### Finding the pressure at which Sc3InO6 (Pm) reaches a wanted lattice parameter b

Using UPET with PET-OMAD-S+D3(BJ), we search for the pressure at which the lattice parameter b of Sc3InO6 (Pm) equals 3.3883 Å, allowing 0.0040 Å. Runs can be performed at 0, 2, 4 and 8 GPa, but not at any intermediate setting.

The first calculation, at 0 GPa, yields 3.4153 Å. The value we have is too high, and pressure usually shortens the lattice parameters. This places the next run at 4 GPa, which returns 3.3956 Å. Going further in the same direction, to 8 GPa, yields 3.3763 Å. Between the neighbouring settings 4 GPa and 8 GPa the result passes through 3.3883 Å, yet neither run falls within the tolerance. Of the two, 4 GPa is closer, giving 3.3956 Å. Interpolating linearly, we expect the target at roughly 5.5 GPa.